## Screening crystals that contain germanium for a target bulk modulus

Which of 12 crystals that contain germanium has a bulk modulus within 4.00 GPa of 63.54 GPa? Candidates are calculated one by one with PET-MAD-S 1.6 in UPET. The following values of the mean nearest-neighbour distance come from earlier calculations on the candidates.

```
candidate,mean nearest-neighbour distance (Å)
Ge3SnTe4 (C2/m),2.971
W2SiGeO8 (C2/m),1.836
Ge3Sn3N8 (C2),1.886
Y4Mg2GeSb3 (Amm2),2.974
BeGeTeC (I2_12_12_1),2.084
K2Ge2SbP (P3m1),2.844
HfSi3Ge2C2 (Cmm2),2.055
Li4Cu3Au3Ge2 (Cm),2.601
BaLaAl2Ge2 (Pmm2),2.794
Ta2SiGe2PbC2 (P2),2.159
Ge3C (P-4m2),2.159
Ge5Pb3 (P3m1),2.593
```

The candidates are crystals that contain germanium. For such crystals that contain germanium, earlier results link a larger mean nearest-neighbour distance with a lower bulk modulus in most cases. The choice relies on this link. The first calculation, for K2Ge2SbP, yields a bulk modulus of 32.51 GPa. To bring the value up, Li4Cu3Au3Ge2 is calculated next, with a smaller mean nearest-neighbour distance of 2.601 Å. It yields 77.61 GPa. The result is too high, so the next candidate has a larger mean nearest-neighbour distance: BaLaAl2Ge2, at 2.794 Å. It gives 57.34 GPa. No remaining candidate has a mean nearest-neighbour distance between 2.601 Å and 2.794 Å, which is where the results and the search rule place the wanted crystal. The search therefore ends without a match after three runs. Of the crystals computed, BaLaAl2Ge2 came closest, with 57.34 GPa.